The goal was to identify which of 10 point defects in crystals that contain iodine has a substitution energy of 0.61 eV to within 0.08 eV. For this purpose, the substitution energy was calculated with PBE+D3(BJ) in VASP, one candidate after another. The candidates and their change in volume per atom, taken from earlier calculations, are summarised in the following table.

| candidate | crystal structure | defect | change in volume (%) |
|---|---|---|---|
| BiSbS2I2 | Pmc2_1 | Pb-doped, cell of 24 atoms | −0.05 |
| SnPb2I4Br2 | P3m1 | Cl-doped, cell of 36 atoms | −0.46 |
| LiInI2Br2 | P2/m | Sn-doped, cell of 24 atoms | 0.11 |
| RhAsI | P3m1 | Sn-doped, cell of 27 atoms | 1.66 |
| SbSeI | Pnma | P-doped, cell of 24 atoms | −1.05 |
| CuIBr | P-4m2 | Se-doped, cell of 24 atoms | −1.68 |
| CdHgI4 | P-4m2 | S-doped, cell of 24 atoms | −3.51 |
| SbI4 | Imma | Pb-doped, cell of 30 atoms | 1.52 |
| ZrTiI2N2 | Pmm2 | Se-doped, cell of 24 atoms | −1.29 |
| CdI2 | P6_3mc | Se-doped, cell of 24 atoms | −1.96 |

The choice of candidates was guided by earlier results for point defects in crystals that contain iodine, in which a larger change in volume per atom mostly goes together with a lower substitution energy. We began with Se-doped ZrTiI2N2, for which the calculation yields 1.63 eV. As the value lies above the target, the search continued with Pb-doped BiSbS2I2, which has a larger change in volume per atom of −0.05 % and gives 0.58 eV. The crystal thus meets the target of 0.61 eV within the tolerance and is the one the search was aimed at.